Finding the biaxial strain in the (0001) plane at which MgGeN2 (P3m1) reaches a target density

This section seeks the biaxial strain in the (0001) plane that brings the density of MgGeN2 (P3m1) to 4.26 g/cm³, within 0.01 g/cm³. The calculations are done with LDA in SIESTA. Only the settings -0.8, 0, +0.8 and +1.6 % were available for the runs.

A first run is made at 0 % and gives 4.36 g/cm³. It is known that stretching a crystal usually lowers its density. With the present value too high, the next run therefore uses +1.6 %, which yields 4.26 g/cm³. This is within the tolerance, so the search ends here.